## Finding the pressure that gives LiCuAgS2 (I-4m2) a target lattice parameter a

I wanted to find the pressure at which the lattice parameter a of LiCuAgS2 (I-4m2) reaches 3.52 Å, within 0.01 Å, using PBEsol calculations in GPAW 26.7.0. In this setup, runs are possible only at 0, 2, 4 and 8 GPa.

The first run, at 0 GPa, gave 3.65 Å. The value so far is too high. Since pressure usually shortens the lattice parameters, I moved to 2 GPa, which gave 3.61 Å. The linear estimate from the two latest runs is 6.5 GPa. Taking the nearest setting, 8 GPa, I obtained 3.52 Å. The result lies within the tolerance of the target, so no further runs are needed.

Below I list the complete set of runs described so far, ordered as they were made.

| pressure (GPa) | a (Å) |
|---|---|
| 0 | 3.65 |
| 2 | 3.61 |
| 8 | 3.52 |